Calculations with LDA in VASP were used to find the biaxial strain in the (100) plane that brought the strain normal to the plane of AlB2N3 (I-4m2) to 0.157 %, within 0.030 %. We could run the calculations at -1, -0.5, +0.5 and +1 %, and at no other settings.

Run 1 was made at +1 % and gave −0.305 %. Result too low. Because a crystal that is stretched in a plane usually gets thinner across it, the search moved to +0.5 %, which returned −0.157 %. A linear estimate placed the target at about −0.56 %. The run was made at −0.5 % instead, as the nearest possible setting, and gave 0.165 %. The result lay within the tolerance, so the search stopped there.